At which biaxial strain in the (111) plane does the minimum direct gap of SiSn (zinc blende) come to 0.75 eV, within 0.03 eV? We answer this with GLLB-SC runs in GPAW 26.7.0. The structures come from an earlier relaxation with r2SCAN, a different method from the one used here. The setup allows runs at -0.75, 0, +0.75 and +1.5 % and at no other settings.

First run at 0 %: 1.23 eV. Above target, direction unknown. Second run at -0.75 %: 1.27 eV. The last step goes the wrong way. We switch to +0.75 %, on the other side, and get 1.00 eV. We fit a straight line to the last two runs, which hits the target near +2.14 %. The run at +1.5 %, closest to that, gives 0.77 eV. That lies close enough to 0.75 eV, and the search ends after four runs.

Below, every run from this note appears in the order of execution.

| strain (%) | minimum direct gap (eV) |
|---|---|
| 0 | 1.23 |
| -0.75 | 1.27 |
| 0.75 | 1.00 |
| 1.5 | 0.77 |